The target is a maximum zone-centre phonon frequency without LO shift of 225.5 cm⁻¹ ± 0.5 cm⁻¹ for InSe (P6_3/mmc). The pressure is varied, and each setting is evaluated with PBE+D3(BJ) in VASP 6.6.1. Only the settings 0, 0.5, 1, 1.5 and 2 GPa can be used for the runs.

Starting at 0 GPa gave 223.0 cm⁻¹. A value that was too low was obtained with the first run, which used an extreme setting. Settings on one side only are left to be tried. 1 GPa was run next and yielded 228.2 cm⁻¹. From a straight line through the last two points, the target is expected at approximately 0.48 GPa, so the nearest available setting, 0.5 GPa, was used next, giving 225.5 cm⁻¹. This lies within the tolerance, and the search was completed.